**Finding the pressure at which AlCuRuW (Pmmm) reaches a target lattice parameter b**

Which pressure gives AlCuRuW (Pmmm) a lattice parameter b of 4.286 Å, within 0.002 Å? Runs with r2SCAN in VASP are carried out until this is settled. Each run must use one of the following settings: 0, 2.5, 5 and 7.5 GPa.

Starting at 0 GPa, the value comes out as 4.316 Å. Because the current value is too high and pressure usually shortens the lattice parameters, the setting is moved accordingly. The run at 5 GPa gives 4.287 Å. At 5 GPa the value of 4.287 Å is close enough to the target, and the search is complete.